# Solution: a crystal among crystals of two elements with a set elastic constant C33

Among 12 crystals of two elements, we look for one with an elastic constant C33 within 10.0 GPa of 212.4 GPa. Calculations with PET-OMAD-S in UPET are run for one candidate at a time.

For each candidate the volume per atom is already known from earlier calculations:

| candidate | structure | volume per atom (Å³) |
|---|---|---|
| Mg3In2 | R-3m | 22.958 |
| Hf2Ge | I4/mcm | 18.838 |
| Si9Sn5 | R3m | 24.801 |
| Ag9Au5 | P3m1 | 16.738 |
| K3As | P6_3/mmc | 36.485 |
| AlNi | R-3m | 12.223 |
| CuMo | P4/mmm | 13.363 |
| Nb8In | I4/mmm | 18.014 |
| WO3 | P4/nmm | 13.912 |
| Al2S3 | R-3c | 17.085 |
| In2O3 | R-3m | 26.439 |
| Ge7Sn3 | R3m | 26.272 |

For crystals of two elements, earlier results show that volume per atom and elastic constant C33 mostly move in opposite directions: a larger volume per atom usually means a lower elastic constant C33. The choice follows from this.

The first candidate is K3As, with an elastic constant C33 of 30.3 GPa.

The value falls short of the target, which points to a crystal with a smaller volume per atom. Mg3In2 has 22.958 Å³, and its calculation gives 63.6 GPa.

Too low. A smaller volume per atom should help, so the next candidate is CuMo, with a volume per atom of 13.363 Å³. It gives 281.4 GPa.

The linear estimate from the last two results is a volume per atom of about 16.403 Å³. Of the crystals left, Ag9Au5, at 16.738 Å³, is nearest, and it gives 193.4 GPa.

To bring the value up, we pick a crystal whose volume per atom is smaller: WO3, at 13.912 Å³. The result is 213.8 GPa.

Since this result lies within the tolerance, this crystal is the one sought.